At which biaxial strain in the (001) plane does the in-plane stress of ZrHf3O8 (Pmm2) reach -4.427 GPa, within 0.900 GPa? I answer this with PBE calculations in VASP 6.6.1. My calculations cover -1.6, -0.8, +0.8 and +1.6 % and nothing else.

My first run is at +0.8 % and yields 4.363 GPa. The last result was too high. Since more stretching needs more tensile stress, the target lies toward -1.6 %, and that run gave -9.405 GPa. A straight line through the last two runs reaches the target at about -0.73 %. The nearest available setting is -0.8 %, which gives -4.586 GPa. It meets the target of -4.427 GPa within the tolerance, so I made no further runs.